Among 9 crystals that contain sulfur, one with a band gap of 0.897 eV is wanted, to within 0.070 eV. The band gap is obtained for each candidate in turn with revPBE, using ABINIT 10.8.3. The structures used had previously been relaxed with PBE+D3(BJ). For every candidate, the mean atomic mass is known in advance:

| candidate | mean atomic mass (u) |
|---|---|
| Al2Tl2Se3S (P3m1) | 91.5 |
| Al2Ag2Se3S (P3m1) | 67.3 |
| TaMoS4 (P-6m2) | 67.5 |
| BiSCl (Pnma) | 92.2 |
| HfS2 (Pa-3) | 80.9 |
| HfS2 (I-42d) | 80.9 |
| HfS2 (CdI2 type) | 80.9 |
| HfS2 (P6_3mc) | 80.9 |
| WMoS4 (Pm) | 68.0 |

For crystals that contain sulfur, previous results indicate that the mean atomic mass and the band gap tend to rise together, a higher mean atomic mass mostly accompanying a larger band gap. The next candidate is chosen with this in mind. First, HfS2 (P6_3mc) is calculated, giving a band gap of 1.000 eV. This is too high, so the next candidate has a lower mean atomic mass: TaMoS4, with 67.5 u. It gives 0.000 eV. Too low, so the search moves to a higher mean atomic mass. WMoS4, at 68.0 u, yields 0.851 eV. This is the crystal sought, as its value is close enough to 0.897 eV.